The uniaxial stress of AlNi (CsCl type) as a function of strain along [110] under uniaxial stress

At which strain along [110] under uniaxial stress does AlNi (CsCl type) reach a uniaxial stress of 3.8 GPa, within 0.4 GPa? We answer this with optB88-vdW calculations in CP2K 2026.2. The available settings are -2, -1, +1 and +2 %, and runs are limited to these.

First, at +1 %: 2.1 GPa. The value so far is too low. Since more stretching needs more tensile stress, the next run uses +2 %, which gives 4.1 GPa. With 4.1 GPa at +2 %, the target of 3.8 GPa is met after two runs.